At which pressure does the mean nearest-neighbour distance of Ba2HfO4 (I4/mmm) reach 2.218 Å, within 0.003 Å? We answer this with PBEsol calculations in GPAW. The choice of setting is limited to 0, 4, 8 and 12 GPa.

First run: 0 GPa, giving 2.243 Å. The last result is too high, and pressure usually brings the atoms closer together. The next setting is 4 GPa. It yields 2.218 Å. The target is met within the tolerance, and the search is complete.